# Pressure as a handle on the band gap of Ga2SeS (R3m)

At which pressure does the band gap of Ga2SeS (R3m) reach 0.784 eV, to within 0.020 eV? We answer this with PBE+D3(BJ) calculations in VASP 6.6.1. We can run the calculations at 0, 1.5, 3, 4.5 and 6 GPa, and at no other settings.

The search begins with a run at 0 GPa, which gives 1.118 eV. Since the first run already used a setting at the edge of the range and gave too high a value, only one direction is left. The run with 3 GPa gives 0.931 eV.

From the last two runs, a linear estimate places the target at about 5.4 GPa. At 6 GPa, the nearest available setting, we obtain 0.776 eV. The result lies within the tolerance, and the search is done after three runs.

For reference, here are all the runs in the order they were carried out.

```
pressure (GPa),band gap (eV)
0,1.118
3,0.931
6,0.776
```